### InAgO2 (R-3m): volume per atom against strain along [1-100] under uniaxial stress

The strain along [1-100] under uniaxial stress is sought at which InAgO2 (R-3m) has a volume per atom of 14.799 Å³, with a tolerance of 0.020 Å³. Calculations with PBEsol in the unnamed code decide the question. Runs can be performed at -2.4, -1.2, 0, +1.2 and +2.4 %, and at no other setting.

The first run, at 0 %, gives 14.634 Å³. It is known that stretching a crystal usually gives it more volume. With the present value too low, the next run uses +1.2 % and gives 14.719 Å³. From the last two runs a linear estimate gives about +2.3 %, so the next run is at +2.4 %, the nearest setting to it. It returns 14.807 Å³. At +2.4 %, with 14.807 Å³, the target of 14.799 Å³ is met after three runs.